Finding the biaxial strain in the (0001) plane that gives YSc4N5 (R-3m) the wanted volume per atom

We're searching for the biaxial strain in the (0001) plane that gives YSc4N5 (R-3m) a volume per atom of 10.97 Å³, plus or minus 0.04 Å³, by running PBEsol in VASP at several settings. The set of possible runs is limited to -4.5, -3, -1.5 and 0 %.

So first we try 0 %. That gives 11.79 Å³.
The value so far is too high. We know that stretching a crystal usually gives it more volume, so the next setting should lie on the side that corrects this. That points to -1.5 %, which gives 11.52 Å³.
If we draw a straight line through the last two runs, it reaches the target at about -4.6 %. The nearest setting we can use is -4.5 %, and that gives 10.99 Å³.
This is close enough to the target of 10.97 Å³, and we can stop.